For GeSiC2 (P-4m2), the biaxial strain in the (001) plane was sought at which the calculated minimum direct gap equals 2.71 eV within 0.01 eV. All runs used G0W0@LDA in ABINIT. The geometries used here come from an earlier relaxation with PBE. Runs are restricted to -2.25, -1.5, -0.75 and 0 %.

Starting at 0 %, the calculation yields 2.68 eV. Here the opening run sat at a limit of the range and came out too low. The search therefore turns to the remaining side, where -1.5 % gives 2.76 eV. A linear estimate from the last two points puts the target near -0.56 %, so the next run is at -0.75 %, the closest available setting. It yields 2.72 eV. That is close enough to 2.71 eV, and the search concludes after three runs.

All runs described above are listed below in the order in which they were made.

| strain (%) | minimum direct gap (eV) |
|---|---|
| 0 | 2.68 |
| -1.5 | 2.76 |
| -0.75 | 2.72 |